Task: find which of 9 films that contain arsenic has an ionisation energy of 5.627 eV, within 0.100 eV. The ionisation energy is calculated for one candidate at a time, with HSE06@PBE in GPAW. Structures were not relaxed in these runs. They had been relaxed earlier with PBE.

The table lists the band gap for each candidate, from earlier calculations.

```
candidate	crystal structure	film	band gap (eV)
AlGa2In3As3P3(10-10)	P31m	12.3 Å	1.60
MgSnAs2(110)	I-42d	4.3 Å	1.87
Mg2As2O7(110)	C2/m	5.2 Å	5.01
CaCd2As2(11-20)	P-3m1	6.7 Å	0.70
PbSbAsO6(11-20)	P312	7.8 Å	3.97
Ga3SbAsP(100)	Imm2	8.2 Å	1.25
Al4As3F3(010)	Cm	5.9 Å	1.92
Ga3AsP2(11-20)	P3m1	7.9 Å	1.86
Al4GaAs5(100)	Imm2	8.1 Å	1.84
```

In earlier results for films that contain arsenic, band gap and ionisation energy mostly rise together. A larger band gap points to a higher ionisation energy. The next candidate is picked on that basis.

We start with Al4As3F3(010). Result: 6.032 eV.

Too high, so we look for a smaller band gap. AlGa2In3As3P3(10-10) has 1.60 eV. It gives 5.311 eV.

Linear estimate from the last two results: band gap near 1.74 eV. Closest remaining candidate: Al4GaAs5(100), at 1.84 eV. Result: 5.687 eV.

Al4GaAs5(100) gives 5.687 eV. This is within tolerance. Done in three runs.